Tuning ZrSiS (P4/nmm) to a chosen mean nearest-neighbour distance by varying the share of Zr replaced by Hf

This search asks which share of Zr replaced by Hf gives ZrSiS (P4/nmm) a mean nearest-neighbour distance of 2.5758 Å, within 0.0006 Å. The calculations are done with PET-OMat-S+D3(BJ) in UPET. Runs can be done at 0, 25, 50, 75 and 100 %, but not at any setting in between or beyond.

A first calculation at 0 % yields 2.5881 Å. The value from the first run, taken at one end of the settings, is too high. Settings on one side are all that is left to try. Next comes 25 %, giving 2.5828 Å. From a straight line through the two latest results, the target should be reached at about 58 %. Running at 50 %, the nearest option, gives 2.5772 Å.

The change helped, just not enough, so we push on to 100 %. The result there is 2.5739 Å. A straight line through the last two runs reaches the target at about 71 %. The nearest available setting is 75 %, which gives 2.5754 Å. This lies within the tolerance, and we stop here after five runs.